I search for the strain along [0001] under uniaxial stress at which the volume per atom of ZnCd7Te4S4 (R3m) comes to 28.436 Å³, accepting a deviation of 0.020 Å³. Each run is a Stillinger-Weber calculation in LAMMPS 22 Jul 2025. Runs are only possible at 0, +1, +2 and +3 %.

At 0 % I obtain 28.202 Å³.

With the value too low, I use the fact that stretching a crystal usually gives it more volume and pick +1 % next. This gives 28.318 Å³.

A straight line through the last two runs reaches the target at about +2.0 %. The nearest available setting is +2 %, which gives 28.439 Å³.

The result lies within the tolerance, and I end the search.

I collect all of these runs in the following table, in the order in which I made them.

```
strain (%)  volume per atom (Å³)
0                         28.202
1                         28.318
2                         28.439
```